Which of 10 crystals that contain sulfur has a Young's modulus of 96.0 GPa, within 2.0 GPa? We calculate the Young's modulus for one candidate at a time, using r2SCAN+D3(BJ) in the unnamed code.

For each candidate, the volume per atom is already known from earlier calculations. The table shows these values.

```
candidate          volume per atom (Å³)
Zn3TeS2 (I-4m2)                  21.979
ScGaAu2S4 (P-3m1)                20.976
Ga4TeSe2S (P3m1)                 25.150
ZnS (P6_222)                     17.452
MoS2 (P6_3/mmc)                  17.895
HfPtS4 (C2/m)                    20.861
Th2SeS5 (Pm)                     26.351
NbMoS4 (C2/m)                    18.673
W2TeS3 (Pmn2_1)                  19.882
Zn2Cd4TeS5 (P3m1)                24.496
```

I used a trend from earlier results for crystals that contain sulfur. In these, a larger volume per atom mostly comes with a lower Young's modulus. We start with Zn2Cd4TeS5. The result is 53.1 GPa. The result is below the target. The next candidate should have a smaller volume per atom. We choose W2TeS3, at 19.882 Å³. It gives 96.1 GPa. This is within the tolerance. So this crystal is the one, found after two runs.